**Finding the biaxial strain in the plane normal to [001] that gives FeS2 (Pnnm) the wanted band gap**

We want to find the biaxial strain in the plane normal to [001] at which FeS2 (Pnnm) has a band gap of 0.97 eV, within 0.03 eV. The runs are done with PBEsol in the unnamed code. Keep in mind that calculations are available only at -2.67, -2.06, -1.75 and 0 %, so the answer has to be one of these settings.

We start at 0 % and obtain 0.92 eV. A value that is too low at an extreme setting leaves only one direction open. Accordingly, -2.06 % was examined next, and it gave 1.08 eV. Since -2.06 % and 0 % bracket the target, the next run is at -1.75 %, in between. We obtain 1.07 eV. Between -1.75 % and 0 % there is no further setting to try, and neither of them is within the tolerance of the target, which lies between their results. The best we can report is 0 %, giving 0.92 eV. If we draw a straight line between the two results, it crosses 0.97 eV near -0.58 %.